A wanted density sought among crystals of space group R-3c

A density of 2.7 g/cm³, to within 0.2 g/cm³, is the aim of a search among 12 crystals of space group R-3c. Candidates are calculated one at a time with PBE in the unnamed plane-wave code.

Values of the mean atomic mass are known for all candidates and are summarised below.

<table>
<tr><th>candidate</th><th>mean atomic mass (u)</th></tr>
<tr><td>Be3Br2</td><td>37.37</td></tr>
<tr><td>NaAsTe3</td><td>96.14</td></tr>
<tr><td>AlTlCl3</td><td>67.54</td></tr>
<tr><td>Tl3As2</td><td>152.60</td></tr>
<tr><td>Bi3P2</td><td>137.78</td></tr>
<tr><td>Cd3F</td><td>89.06</td></tr>
<tr><td>Sc3H2</td><td>27.38</td></tr>
<tr><td>Cd2H3</td><td>45.57</td></tr>
<tr><td>Zr3S2</td><td>67.56</td></tr>
<tr><td>Sr3Si2</td><td>63.81</td></tr>
<tr><td>Al2Cl3</td><td>32.06</td></tr>
<tr><td>Bi2Br3</td><td>131.53</td></tr>
</table>

Earlier results for crystals of space group R-3c indicate that a higher mean atomic mass mostly comes with a higher density, and the candidates are chosen with this in mind.

The first candidate is Bi3P2, for which a density of 8.2 g/cm³ is obtained.

This is too high, so a crystal with a lower mean atomic mass is taken next: Al2Cl3, with 32.06 u. It gives 1.6 g/cm³.

A mean atomic mass of about 49.68 u is estimated for the target by a straight line through the last two points. Cd2H3, with 45.57 u, comes nearest and yields 5.2 g/cm³.

From a linear estimate through the last two results, the target corresponds to a mean atomic mass of about 36.19 u. The closest remaining candidate is Be3Br2, with 37.37 u, which yields 2.7 g/cm³.

The target value of 2.7 g/cm³ is reached with this crystal, after four runs in total.